Which of 11 crystals of three elements has a melting point of 889 K, within 20 K? The melting point is calculated with PBEsol in VASP 6.6.1, one candidate at a time. A machine-learned potential gave a first melting point, which was then corrected to PBEsol. Values of shear modulus for the candidates, taken from earlier calculations:

```
candidate        shear modulus (GPa)
CdGeP2 (I-42d)                 36.96
GaAgTe2 (I-42d)                18.12
AlCuS2 (I-42d)                 35.92
CdSiAs2 (I-42d)                32.25
CdGeAs2 (I-42d)                28.72
PbClF (P4/nmm)                 21.28
CuInS2 (I-42d)                 26.57
ZnSiAs2 (I-42d)                44.28
ZnGeAs2 (I-42d)                39.95
ZnSnAs2 (I-42d)                31.97
GaCuS2 (I-42d)                 37.99
```

Earlier results for crystals of three elements show that a higher shear modulus mostly goes with a higher melting point. This guides the choice among the candidates. The search starts with CdGeAs2, whose melting point comes out as 692 K. This is too low, so a crystal with a higher shear modulus comes next: AlCuS2, with 35.92 GPa. It gives 1302 K. A straight line through the last two results puts the target at a shear modulus of about 31.05 GPa. Of those left, ZnSnAs2 comes nearest (31.97 GPa) and gives 758 K. The last two results, joined by a straight line, reach the target at a shear modulus of about 32.92 GPa. Of the remaining crystals, CdSiAs2 with 32.25 GPa is closest. It gives 890 K. With the result inside the tolerance of the target, this crystal is the one sought. The search took four runs.